**Finding the biaxial strain in the (110) plane that gives Al3NiRu (I4mm) the in-plane stress we want**

Our goal here is an in-plane stress of −4.73 GPa for Al3NiRu (I4mm), within 0.50 GPa. We vary the biaxial strain in the (110) plane and calculate each setting with SevenNet-l3i5 in SevenNet 0.13.0. The runs are limited to -2, -1, +1 and +2 %, and nothing in between.

We begin with −1 %, which gives −2.37 GPa. Right now we are too high. Here the physics helps: more stretching needs more tensile stress. That points us to −2 %, which gives −5.03 GPa.

This one lands close enough to −4.73 GPa, inside the tolerance, and the search ends. If we interpolate between the runs, we hit exactly −4.73 GPa at about −1.89 %.